Sought: the biaxial strain in the (001) plane that brings the volume per atom of Na2MgGeO4 (C2/m) to 10.8 Å³, within 0.1 Å³. Each run uses PET-OMAD-S in UPET. The choice is limited to -3, -1.5, 0, +1.5 and +3 %, since calculations are possible at these settings and at no others.

A first run at 0 % yields 10.3 Å³. It is known that stretching a crystal usually gives it more volume. Because the current value is too low, the next run used +3 % and obtained 10.8 Å³. That result is within the tolerance, and the search stops after two runs.